Matching an ionisation energy within films that contain scandium

Target: an ionisation energy of 8.202 eV ± 0.200 eV, among 12 films that contain scandium. Each ionisation energy is calculated individually with r2SCAN+D3(BJ)-ATM in the unnamed code. The band gap of each candidate is known from earlier calculations:

```
candidate        crystal structure                    film  band gap (eV)
YSc4InN6(110)                    –  9 Å, In at the surface          0.872
Sc2TaNbO8(010)                Cmmm                   3.5 Å          2.617
Sc6TeO12(11-20)                R-3                   9.2 Å          3.803
ScHfTaO6(100)               P4_2nm                   4.8 Å          4.510
ScIn2Cu3O6(010)               C2/m                  14.8 Å          0.841
ScVO4(001)                  I4_1/a                  10.6 Å          2.781
LaScO3(001)                   Pnma                   8.5 Å          4.061
Y2ScInN4(010)                 C2/m                   5.0 Å          0.292
Sc3AlN4(11-20)                R-3m                   7.7 Å          0.550
ScN(001)                 rock salt                  11.3 Å          0.371
ScInN2(110)                 P4/mmm                  11.5 Å          0.393
YSc2N3(001)                   Cmcm                   4.7 Å          1.044
```

Among films that contain scandium, a larger band gap has mostly gone with a higher ionisation energy in earlier results. The search uses this to pick candidates.

For YSc2N3(001), the first candidate, the calculated ionisation energy is 3.185 eV. The result is below the target. We move to a larger band gap and try ScHfTaO6(100) (4.510 eV), which gives 8.025 eV. With this result, the sought crystal is found and the search is complete.